The pressure giving a volume per atom of 30.49 Å³ ± 0.10 Å³ for SrSe (rock salt) is sought. Runs are made with rSCAN in GPAW 26.7.0. Only the settings 0, 1, 2 and 4 GPa are available for calculation.

At 0 GPa, 30.80 Å³ is obtained. The value so far is too high. Since pressure lowers the volume per atom, the next setting was taken on the side this indicates: 2 GPa, which gave 29.58 Å³. The results at 0 GPa and 2 GPa bracket the target. 1 GPa, between them, gives 30.16 Å³. No available setting reaches 30.49 Å³ within the tolerance. The target falls between the results at 0 GPa and 1 GPa, two neighbouring settings. Of these, 0 GPa is closer, with 30.80 Å³. A linear estimate between the two results places the target at about 0.5 GPa.